Calculations with r2SCAN, performed in VASP 6.6.1, are used to determine the strain along [001] under uniaxial stress at which Zn2Cd3Se2S3 (Cm) attains a volume per atom of 24.22 Å³, within 0.01 Å³. The admissible settings for a run are limited to 0, +0.75, +1.5 and +2.25 %.

The first run, at +1.5 %, gives 24.29 Å³.

At this stage the result was too high. It is known that stretching a crystal usually gives it more volume. Accordingly, the search moved to 0 %, where the calculated value was 24.15 Å³.

A straight line through the last two runs reaches the target at about +0.75 %. The nearest available setting, +0.75 %, gives 24.22 Å³.

This result lies within the tolerance, and the search ended.

A complete list of the runs, in the order in which they were made, is given in the table below.

| strain (%) | volume per atom (Å³) |
|---|---|
| 1.5 | 24.29 |
| 0 | 24.15 |
| 0.75 | 24.22 |